Our question is at what biaxial strain in the (001) plane the band gap of SiGe3O8 (Cmmm) reaches 3.823 eV, allowing a tolerance of 0.008 eV. To answer it, we run calculations with TASK in GPAW. It is important to know that the atomic positions and cell shapes came from an earlier relaxation with r2SCAN. Only 0, +0.5, +1 and +1.5 % are available as settings for the runs, and any answer must be chosen from among them.

To get started, we calculate at 0 % and obtain 3.937 eV. Since the first run sat at the edge of the available settings and its value was too high, all remaining candidates lie on one side. Of these, +1 % comes next, and it gives 3.820 eV. That result is close enough to the target, 3.823 eV, and the search ends after two runs. Between the runs, the value would pass through exactly 3.823 eV at about +0.974 %, according to interpolation.